Here 12 crystals of space group R3m that contain chlorine are searched for a formation energy of -1.74 eV/atom, within 0.06 eV/atom, with one candidate at a time calculated by PBE in VASP. Values of the mean nearest-neighbour distance for all candidates are available from earlier calculations and appear below.

| candidate | mean nearest-neighbour distance (Å) |
|---|---|
| Tl2GeI3Cl3 | 2.71 |
| Ag2Hg3BrCl4 | 2.69 |
| SrCaNCl | 2.65 |
| CsNaICl | 3.25 |
| Ag3TeS3Cl | 2.49 |
| KNaLi2I2Cl2 | 2.92 |
| Na2MoBr3Cl3 | 2.57 |
| K2RuBr3Cl3 | 2.67 |
| CsKICl | 3.45 |
| NiAgAsCl | 2.46 |
| CdHgAsCl | 2.63 |
| LaCuAsCl | 2.38 |

For crystals of space group R3m that contain chlorine, earlier results indicate that the formation energy is mostly lower where the mean nearest-neighbour distance is larger. The search uses this as a guide.

1. First comes Na2MoBr3Cl3, with a formation energy of -1.13 eV/atom.
2. Since the result is too high, the next candidate has a larger mean nearest-neighbour distance. This is KNaLi2I2Cl2, at 2.92 Å, and it gives -1.57 eV/atom.
3. That is too high, so a crystal with a larger mean nearest-neighbour distance comes next: CsNaICl, whose mean nearest-neighbour distance is 3.25 Å. It gives -1.65 eV/atom.
4. Next, because the value is too high, comes CsKICl, whose mean nearest-neighbour distance of 3.45 Å is larger. Its result is -1.78 eV/atom.

The crystal thus meets the target within the tolerance, and the search ended.